It is to be determined at which strain along [001] under uniaxial stress the uniaxial stress of TeO2 (P4_12_12) reaches -1.2 GPa, within 0.2 GPa. This is answered by calculations with HSE06 in VASP 6.6.1. Calculations can be performed only at -2, -1, +1 and +2 %.

The search is started at -1 %, where -0.8 GPa is found. The next setting is -2 %, since the value so far is too high and more stretching needs more tensile stress. The run with -2 % returns -1.8 GPa. Neither -2 % nor -1 % gives a result within the tolerance, although the target of -1.2 GPa lies between their results and no setting exists between them. The nearest result is -0.8 GPa, obtained for -1 %. By straight-line interpolation, the target would be reached at about -1.4 %.